At what share of Al replaced by Ga does AlN (single layer) get an electron affinity of 2.607 eV, within 0.030 eV? Calculations with HSE06 in the unnamed code answer that. Before these runs, all structures were relaxed with PBE. Settings other than 0, 25, 50, 75 and 100 % could not be run, so only those values are covered.

Starting at 50 %, the result is 2.240 eV. Since the value is too low and a single point gives no direction, I tried 75 % next, which gives 2.396 eV. That moved the right way but not far enough, so the next run is at 100 %, further on. It gives 2.595 eV. With 2.595 eV, the run at 100 % meets the target, and the search ends after three runs.